### Searching crystals of space group P-6m2 that contain chlorine for a given band gap

To find a crystal with a band gap of 5.1 eV, within 0.2 eV, candidates from a set of 11 crystals of space group P-6m2 that contain chlorine are calculated one by one. The calculations use PBE in VASP.

Previous calculations provide the formation energy of each candidate. They are summarised in the table below.

| candidate | formation energy (eV/atom) |
|---|---|
| Na2NCl | -0.8362 |
| Y2Mn2N3Cl3 | -0.9112 |
| Mn2BiCl | 0.1149 |
| K2NCl | -0.8814 |
| Cs6IClO2 | -1.3462 |
| CsBa2AsCl2 | -1.7151 |
| Li3BrCl2 | -1.7120 |
| Cs3Br2Cl | -1.8862 |
| CsRbMg2Cl6 | -1.9765 |
| InAgPCl | 0.0042 |
| Ca4Cd4AsP3Cl4 | -1.0542 |

Among crystals of space group P-6m2 that contain chlorine, earlier results suggest that the band gap mostly falls as the formation energy rises. The search uses this to choose the next candidate. The search begins with Mn2BiCl, which gives 0.2 eV. To bring the result up, the search picks a crystal with a lower formation energy: Li3BrCl2 (-1.7120 eV/atom). It gives 4.6 eV. A linear estimate from the last two results places the target near a formation energy of -1.9196 eV/atom. The closest remaining candidate is Cs3Br2Cl, at -1.8862 eV/atom. It gives 4.3 eV. Against the rule of thumb, the result moved away from the target with Cs3Br2Cl. The formation energy does not account for everything, so the search goes on. To bring the result up, the search picks a crystal with a lower formation energy: CsRbMg2Cl6 (-1.9765 eV/atom). It gives 5.0 eV. This is the crystal that was looked for, found after four runs.